# Search over biaxial strain in the (001) plane for the strain normal to the plane of ScAs (rock salt)

At which biaxial strain in the (001) plane does ScAs (rock salt) reach a strain normal to the plane of 0.42 %, within 0.08 %? Runs with r2SCAN in the unnamed code answer this. Only -2.4, -1.2, +1.2 and +2.4 % are open for calculation.

First run at +2.4 % gives -0.81 %. As a crystal that is stretched in a plane usually gets thinner across it, a value that is too low calls for a step toward -1.2 %. That run gives 0.42 %. The target is met within tolerance after two runs. No further runs.